The aim here is to find the pressure that gives BaSnSO2 (P4/mmm) a mean nearest-neighbour distance of 2.306 Å, within 0.003 Å. All runs use PET-MAD-S 1.6, in UPET. Runs are available only at 0, 2.5, 5 and 10 GPa.

Starting at 0 GPa, the value is 2.366 Å. The result so far is too high. Since pressure usually brings the atoms closer together, the next setting is 2.5 GPa. It gives 2.349 Å.

A straight line through the last two runs reaches the target at about 8.8 GPa. The nearest setting available is 10 GPa. It gives 2.307 Å. The result is close enough to the target. The search took three runs.